Search for the pressure that brings the density of AlBN2 (P-6m2) to 2.28 g/cm³, within 0.01 g/cm³, using PBE+D3 calculations in GPAW. Calculations are limited to the settings 0, 0.5, 1, 1.5 and 2 GPa.

Run 1, at 0 GPa, gives 2.18 g/cm³. The result is too low, and pressure raises the density. Moved to 1 GPa accordingly, which gives 2.28 g/cm³. That meets the target of 2.28 g/cm³ within tolerance. No further runs needed.